Task: find the biaxial strain in the (001) plane at which the volume per atom of Ti2SiGe (Pmmm) reaches 15.41 Å³ within 0.01 Å³, using PBE calculations in VASP. Runs are possible only at -0.5, 0, +0.5 and +1 %.

At 0 %: 15.46 Å³. Because stretching a crystal usually gives it more volume, a value that is too high calls for −0.5 %. Result: 15.41 Å³. This is within the tolerance of the target, so the search ends.